### Locating a crystal with a specified mean nearest-neighbour distance among crystals of space group P3m1

This workflow searches 11 crystals of space group P3m1 for a mean nearest-neighbour distance of 2.327 Å, accepting results within 0.030 Å. Each candidate is calculated in turn with r2SCAN in GPAW.

The mean atomic mass of each candidate is already known and is listed below.

| candidate | mean atomic mass (u) |
|---|---|
| RhPbAsP | 104.0 |
| TaNbCN | 75.0 |
| ScCuNF | 35.4 |
| Al3In3As2N4 | 52.6 |
| Al3In3PN5 | 43.9 |
| Zn3Pb3Te5S | 124.0 |
| Al3PN2 | 23.3 |
| MgZnSeS | 50.2 |
| Zn3HgS4 | 65.6 |
| InAg2Au | 131.9 |
| SiSnPbC | 91.5 |

The search draws on a trend seen in earlier results for crystals of space group P3m1, where a higher mean atomic mass mostly comes with a larger mean nearest-neighbour distance. First, RhPbAsP is calculated, giving 2.423 Å. The result lies above the target. We therefore move to a lower mean atomic mass and try TaNbCN (75.0 u), which gives 2.237 Å. The last two results, joined by a straight line, indicate a mean atomic mass of around 89.0 u. The closest candidate still available is SiSnPbC (91.5 u). Its result is 2.325 Å. The value is close enough to 2.327 Å, so this is the crystal required.